**Tuning the pressure to reach a chosen lattice parameter c in BN (wurtzite)**

The goal is a lattice parameter c of 4.1930 Å for BN (wurtzite), within 0.0010 Å. We look for the pressure that gives it. The runs use PBE in ABINIT. There are runs at 0, 2, 4 and 8 GPa. Those are the only settings we can use.

We start at 0 GPa. The result is 4.2209 Å. The value came out too high. What we know is that pressure usually shortens the lattice parameters. So 2 GPa is the sensible next step. It gives 4.2136 Å.

From a straight line through the last two runs, the target sits at roughly 7.6 GPa. Running at 8 GPa, the closest option, gives 4.1923 Å. This meets the target 4.1930 Å within the tolerance. No more runs are needed.